Which of the crystals that contain gallium has the band gap we want

Which of these 14 crystals that contain gallium has a band gap of 6.782 eV, within 0.200 eV? We find out by calculating band gap for one candidate after another with HSE06 in the unnamed plane-wave code. All structures had already been relaxed with PBEsol before these calculations. We start from the mean atomic mass of each candidate, which is already known:

```
candidate              mean atomic mass (u)
Al6GaP7 (R3m)                         32.03
Sr4AlGa3Si4H4 (P3m1)                  43.94
YGa2Sb2N5 (I-4m2)                     54.19
Sc4GaN5 (I4/m)                        31.96
Sc4AlGaN6 (C2/m)                      30.05
GaIr3Ge2 (P6/mmm)                    131.94
Ga3Sb2P (P3m1)                        80.61
Al2GaInSbAs3 (Cm)                     73.13
Ga5SbAs3P (R3m)                       72.61
Y3Sc4GaN8 (Pmmm)                      39.27
Li2AlGaO4 (C2/m)                      21.82
AlGaO3 (R3c)                          28.94
YAlGa2O6 (Cm)                         35.13
GaCuTeSe (I2_12_12_1)                 84.96
```

In crystals that contain gallium, the trend from earlier results is that the band gap is mostly smaller where the mean atomic mass is higher. We'll let that guide the choice.

The first candidate is Y3Sc4GaN8, which gives 1.145 eV. This is too low. A crystal with a lower mean atomic mass is next. This is AlGaO3, with a mean atomic mass of 28.94 u. It gives 5.785 eV. Since the result is below the target, we pick Li2AlGaO4 with its lower mean atomic mass of 21.82 u. That gives 6.642 eV. That's within the tolerance of the target, so we have found our crystal.